### Which of the crystals that contain nitrogen comes closest to a target effective hole mass?

The task is to find, among 10 crystals that contain nitrogen, one whose effective hole mass is 1.183 mₑ to within 0.040 mₑ. Each candidate is calculated in turn with PBEsol in VASP. We start from known values. The band gap of each candidate has been calculated before, and the table shows the results.

```
candidate	band gap (eV)
MgZnW2N4 (Imm2)	0.5
Mg4TiN4 (P-43m)	2.3
In3BN4 (R-3m)	0.3
Sc3Ga5N8 (I-4m2)	2.1
AlInB3N5 (Cm)	1.9
Sc2Al3BN6 (Cm)	2.8
Al2GaInBN5 (R3m)	1.1
Zn3GaBN4 (Cc)	0.7
Al7GaN8 (P3m1)	3.5
Y2Al2InN5 (R3m)	0.6
```

We can be guided by a trend seen before in crystals that contain nitrogen: those with a larger band gap mostly have a larger effective hole mass.

For the first candidate, AlInB3N5, we obtain an effective hole mass of 0.906 mₑ.

The value falls short, which points to a crystal with a larger band gap. For Mg4TiN4 (band gap 2.3 eV) the calculation yields 1.202 mₑ.

We can stop here, since Mg4TiN4 gives 1.202 mₑ, close enough to the target of 1.183 mₑ.